We ask at which share of Sn replaced by Ge the band gap of SrCaSn (Pnma) reaches 0.270 eV, within 0.006 eV, and answer with PBEsol calculations in VASP 6.6.1. Here the calculation accepts only a few settings, namely 0, 25, 50, 75 and 100 %.

The first run, at 50 %, gives 0.318 eV. The value lies above the target. A single run gives no direction, so we add a second run at 75 %, which gives 0.357 eV. A linear estimate from the last two runs points to about 19 %. We run at 25 %, the closest setting we have, and get 0.284 eV. That brings us closer without reaching the target. We go further, to 0 %, which gives 0.254 eV. No available setting meets the tolerance. The target of 0.270 eV falls between 0 % and 25 %, of which 25 % comes closer with 0.284 eV. Interpolating linearly between them, we expect the target at roughly 13 %.